We look for a crystal with a surface energy of 0.418 J/m², within 0.100 J/m², among 12 films with (0001) faces, calculating one candidate after another with LDA in SIESTA. Earlier calculations already give the mean nearest-neighbour distance of each candidate, as the table below shows.

```
candidate	crystal structure	film	mean nearest-neighbour distance (Å)
Li5In4(0001)	P-3m1	8.8 Å	2.8221
CoNi2(0001)	CdI2 type	6.0 Å	2.3847
Rh(0001)	hcp	15.2 Å	2.6306
Cd(0001)	hcp	7.9 Å	2.9545
Rh2O3(0001)	R-3c	4.7 Å	1.9299
Sb(0001)	R-3m	11.0 Å	2.9183
In3Ni2(0001)	P-3m1	5.3 Å	2.6266
Ag3Au2(0001)	R-3m	11.8 Å	2.8473
Na3Bi(0001)	P6_3/mmc	14.4 Å	3.0864
In2O3(0001)	R-3c	7.3 Å	2.0625
Ni3S2(0001)	R32	7.0 Å	2.1758
Si3N4(0001)	P6_3/m	5.9 Å	1.6593
```

Earlier results for films with (0001) faces show that those with a larger mean nearest-neighbour distance mostly have a lower surface energy, which helps to guide the choice. For Si3N4(0001), the first crystal calculated, the surface energy is 3.165 J/m². To bring the value down, the next choice has a larger mean nearest-neighbour distance: Cd(0001), at 2.9545 Å, giving 0.641 J/m². From the last two results, the linear estimate is a mean nearest-neighbour distance of about 3.0689 Å. Na3Bi(0001) comes nearest among those not yet tried, with 3.0864 Å, and gives 0.348 J/m². That settles it: this is the crystal that meets the target of 0.418 J/m².